For BaSr2Ti3O9 (P-3m1), which biaxial strain in the (0001) plane gives a mean nearest-neighbour distance of 2.125 Å, to within 0.002 Å? Calculations with rigid-ion Morse, run in LAMMPS, will tell us. Calculations can only be run at the following settings: -2, -1, 0, +1 and +2 %.

The first run, at 0 %, gives 2.133 Å. Our value is too high. It is known that stretching a crystal usually moves its atoms apart, so the search continues with -1 %. This gives 2.124 Å. This result is close enough to the target, so no further runs are needed. An interpolation between the runs suggests that the value would be exactly 2.125 Å at roughly -0.89 %.